We search for the biaxial strain in the (0001) plane that gives BeO (wurtzite) a minimum direct gap of 7.08 eV within 0.04 eV. The minimum direct gap is calculated with PBE in Quantum ESPRESSO 7.5. Only the settings 0, +1.2, +2.4 and +3.6 % are available for calculation.

Run 1 is at 0 % and gives 7.57 eV. A value that is too high at the end of the range leaves only one direction open. This was the case for the first run. The next run used +1.2 %. The calculation gave 7.32 eV. A linear estimate gives about +2.4 %. The nearest setting that can be used is +2.4 %. It gives 7.07 eV. The deviation from 7.08 eV is within the tolerance. In total, the search took three runs.